This section asks which pressure gives AlB5N6 (P-6m2) a volume per atom of 9.45 Å³, within 0.04 Å³. Each run is a PBE+D3(BJ) calculation in GPAW. The calculations are limited to a fixed set of settings, namely 0, 0.5, 1 and 2 GPa.

We start at 0.5 GPa, which gives 9.69 Å³.

So far the value is too high. Since pressure lowers the volume per atom, the next run moves to the side that this points to, with 1 GPa, and gives 9.55 Å³.

We are heading in the right direction but are not there yet. A run at 2 GPa, further along, gives 9.33 Å³.

No available setting works here. The neighbouring settings 1 GPa and 2 GPa bracket the target of 9.45 Å³, yet both miss it by more than the tolerance. The closest result comes from 1 GPa, at 9.55 Å³. Drawing a straight line between the two results puts the target at roughly 1.45 GPa.